Which of 9 crystals that contain cobalt has an elastic constant C33 of 246.5 GPa, within 5.0 GPa? To find out, I calculated the elastic constant C33 for one candidate at a time. I used PBE in the unnamed code.

Earlier calculations provide the volume per atom of all candidates. These values are listed below.

| candidate | volume per atom (Å³) |
|---|---|
| HfCoNiSi2 (I-4m2) | 13.6 |
| La2FeCoSi2 (P-4m2) | 20.0 |
| InFe2Co (P4/mmm) | 13.7 |
| Co2Au (I4/mmm) | 13.4 |
| GaFe2Co (P4/mmm) | 12.0 |
| V2MnCoBi2 (R3m) | 17.7 |
| Co3IrSi4 (R3) | 11.6 |
| AlFe2Co (P4/mmm) | 11.9 |
| Fe4Co3Ni (I4/mmm) | 11.5 |

The choice of candidate follows earlier results. For crystals that contain cobalt, the elastic constant C33 mostly falls as the volume per atom rises. For the first run, I chose Co2Au. Its calculated elastic constant C33 is 197.7 GPa. This result is too low. So the next candidate should have a smaller volume per atom. I chose AlFe2Co, with a volume per atom of 11.9 Å³. It gives 250.3 GPa. This crystal meets the target. No further candidates need to be checked.